**Tuning the band gap of MoTeSe (P-3m1) by biaxial strain in the (0001) plane**

Target: a band gap of 0.489 eV for MoTeSe (P-3m1), within 0.009 eV. I vary the biaxial strain in the (0001) plane and calculate with LDA, using GPAW 26.7.0. I can only run the calculation at -3.6, -2.4, -1.2 and 0 %.

First run, at 0 %: 0.314 eV.

I started at one end of the available settings and the value was too low. Every remaining setting lies on one side. With −2.4 % the value is 0.424 eV.

A linear estimate gives about −3.8 %. I take −3.6 %, the nearest setting, and get 0.494 eV.

That is within the tolerance, so I stop here.